Target: a substitution energy of 5.81 eV, within 0.20 eV, for one of 14 point defects in crystals that contain lanthanum. Calculations are done one at a time with SevenNet-l3i5 in SevenNet. Known change in volume per atom values for the candidates, from earlier calculations:

```
candidate  crystal structure                                                               defect  change in volume (%)
La2Zr2O7               Fd-3m                                            N-doped, cell of 44 atoms                   0.4
La3SnO3                 C2/m                                           As-doped, cell of 28 atoms                   3.9
Li6LaYBi4               P2/m                                           Se-doped, cell of 24 atoms                  −1.3
LaRu2P2               I4/mmm                                           Co-doped, cell of 25 atoms                  −0.7
La2BiO2               I4/mmm                                            S-doped, cell of 25 atoms                   3.3
LaCuSeO               P4/nmm                                           Ti-doped, cell of 32 atoms                  −2.3
LaAl2Ru2B             P4/mmm                                           Cu-doped, cell of 24 atoms                  −0.2
LaHO                  P4/nmm                                           As-doped, cell of 24 atoms                   5.7
LaYAl2O6                 R32                                           Ba-doped, cell of 40 atoms                   1.4
LaAlO3                  R-3c                                           Zr-doped, cell of 40 atoms                  −1.3
LaRh3B                 Pm-3m                                            N-doped, cell of 40 atoms                  −0.2
La3YO6                  P3m1                                            N-doped, cell of 30 atoms                   0.9
LaZnPO                P4/nmm  Al-doped, −2.4% biaxial strain in the (001) plane, cell of 32 atoms                   0.1
LaSn3             Cu3Au type                                            Y-doped, cell of 32 atoms                  −0.7
```

For point defects in crystals that contain lanthanum, earlier results link a larger change in volume per atom with a higher substitution energy in most cases. Candidates are picked with this in mind.

The first calculation, for Cu-doped LaAl2Ru2B, gives 1.19 eV.

The result is below target. Next comes As-doped La3SnO3, whose change in volume per atom is larger at 3.9 %, and it gives 4.50 eV.

By a straight-line estimate the target lies at a change in volume per atom of about 5.5 %. Next is As-doped LaHO (5.7 %), the closest left: 5.86 eV.

Match found. The search ends with this crystal.